The question was which of 13 crystals that contain tin comes to a bulk modulus of 92.8 GPa, within 7.0 GPa. I calculated the bulk modulus one candidate at a time with MACE-MPA-0 in MACE 0.3.16. From earlier calculations, the mean nearest-neighbour distance of each candidate is already known, as the table below shows.

| candidate | mean nearest-neighbour distance (Å) |
|---|---|
| Si3Ge2SnC2 (Cm) | 2.0854 |
| Si3GeSn4O16 (Immm) | 1.8657 |
| Sr6SnPbO2 (Fm-3m) | 2.8023 |
| Ti2GeSnO8 (Immm) | 1.9472 |
| SnPb2TeSe2 (Immm) | 3.0988 |
| Sn5Te2Se3 (R-3m) | 3.0659 |
| Si7SnC8 (P3m1) | 1.9109 |
| Mg2Zn2SiSnO8 (Imm2) | 1.8961 |
| Ir3SnO8 (Immm) | 2.0035 |
| MgZnSnO4 (Pmc2_1) | 1.9862 |
| Mg2Zn2Ge3SnO12 (R3) | 1.9497 |
| Si2GeSnO8 (Immm) | 1.8427 |
| Ba2NbSnO6 (I4/m) | 2.2506 |

In earlier results for crystals that contain tin, the ones with a larger mean nearest-neighbour distance mostly have a lower bulk modulus, so I picked candidates with that in mind. To begin with I took Mg2Zn2SiSnO8, which gave 155.1 GPa. Since the result was above the target, I moved to Ba2NbSnO6, with a larger mean nearest-neighbour distance of 2.2506 Å, and got 85.0 GPa. A linear estimate from the last two results gives a mean nearest-neighbour distance of roughly 2.2112 Å, so I took Si3Ge2SnC2, the nearest of those left at 2.0854 Å, and got 92.5 GPa. That matches 92.8 GPa, so this crystal is the one the search was after.